You want to know which of 14 crystals that contain scandium comes to a Debye temperature of 1102.69 K, give or take 30.00 K. I work through them one at a time with PBEsol in VASP.

The mean atomic mass is known for all candidates, as listed below.

```
candidate              mean atomic mass (u)
ScC2 (P6/mmm)                            23
Sc3MnS4 (Pm-3m)                          40
ScInCu2 (Heusler)                        72
ScGaAg2S4 (I-42m)                        57
ScIr3 (Cu3Au type)                      155
Y3Sc2InN6 (P-3m1)                        46
MgScB4 (Pmmm)                            19
ScNiSb (half-Heusler)                    75
Sc6In2CN (Fm-3m)                         53
ScInCu2O4 (R-3m)                         44
ScAlGa2N4 (P-42m)                        33
Sc3AlC (Pm-3m)                           35
Mg2Sc6N (Fm-3m)                          37
ScInCdO4 (R3m)                           48
```

Earlier results for crystals that contain scandium show that those with a higher mean atomic mass mostly have a lower Debye temperature, and I use that to guide the choice.

I start with Sc6In2CN, which gives 534.32 K.

The result falls short, so a crystal with a lower mean atomic mass comes next. For MgScB4 (19 u) I get 1099.91 K.

This lies within the tolerance, so the search ends with this crystal after two runs.